Among 9 crystals of space group P6_322, we search for one with a Young's modulus of 162.7 GPa within 5.0 GPa. Candidates are computed one by one using PET-MAD-S 1.6 in UPET 0.3.1. From earlier calculations, the mean nearest-neighbour distance of every candidate is already known and is given in the following table.

| candidate | mean nearest-neighbour distance (Å) |
|---|---|
| TaAl5 | 2.78 |
| NbAl5 | 2.79 |
| TaCu5 | 2.56 |
| Al5W | 2.74 |
| Cu5Mo | 2.56 |
| Al5Mo | 2.73 |
| Ti3VWSi3 | 2.53 |
| NbCu5 | 2.56 |
| NbMo2N3 | 2.19 |

Within crystals of space group P6_322, previous results link a larger mean nearest-neighbour distance mostly to a lower Young's modulus. The next candidate is chosen with this in mind.

For NbMo2N3, the first candidate, the calculated Young's modulus is 413.7 GPa.

Next is Al5Mo, whose mean nearest-neighbour distance of 2.73 Å is larger. Its result is 213.7 GPa.

Since the value is too high, NbAl5 is tried next, having a larger mean nearest-neighbour distance of 2.79 Å. It yields 129.9 GPa.

Linear estimation from the latest pair suggests a mean nearest-neighbour distance near 2.77 Å, so TaAl5 (2.78 Å) is next, yielding 161.4 GPa.

This crystal is the one sought, and the search ends after four runs.